## Targeting a specified band gap in Ga2TeSe (P6_3mc) through control of number of layers

The question addressed is which number of layers brings the band gap of Ga2TeSe (P6_3mc) to 0.65 eV, within 0.05 eV. Answers are obtained from r2SCAN+D3(BJ) calculations carried out in VASP 6.6.1. Calculations are available only at the following settings: 1, 2, 3 and 4 layers.

The initial setting is 3 layers. This gives 0.99 eV.

The value is too high. Since one run alone does not indicate the direction, a further calculation is performed at 4 layers. It yields 0.63 eV.

With this result inside the tolerance, the search is complete after two runs.